Biaxial strain in the (001) plane needed to reach a target strain normal to the plane in TaNb2C3 (Immm)

For TaNb2C3 (Immm), the question is which biaxial strain in the (001) plane gives a strain normal to the plane of 1.633 %, within 0.200 %. Calculations with PET-OMAD-S, run in UPET, are used to answer it. The runs were limited to -2, -1, +1 and +2 %, and any answer has to be chosen from among these settings.

Run one is made at +1 %. It gives -0.826 %. The value so far is too low. Since a crystal that is stretched in a plane usually gets thinner across it, the next setting to try is -1 %, which gives 0.807 %.

A linear estimate from the last two results puts the target near -2.0 %. We run the closest available setting, -2 %, and obtain 1.643 %. This is within the tolerance, so the search ends here.

Each run mentioned above appears in the table below, listed in the order of execution.

```
strain (%),normal strain (%)
1,-0.826
-1,0.807
-2,1.643
```